A width of the top valence band of 1.90 eV, within 0.03 eV, is targeted for CdS (zinc blende) by varying the pressure. All runs were made in the unnamed plane-wave code with PBE. Runs can only be performed at the following settings: -2, -1, 0, 50 and 100 GPa.

At 0 GPa, a value of 2.02 eV is obtained. Because the value lies above the target and the direction is unknown after one run, a run at -2 GPa followed. It gives 1.89 eV.

The target of 1.90 eV is thus met within tolerance, and the search stops here. Interpolating between the runs, a value of exactly 1.90 eV is estimated at about -1.85 GPa.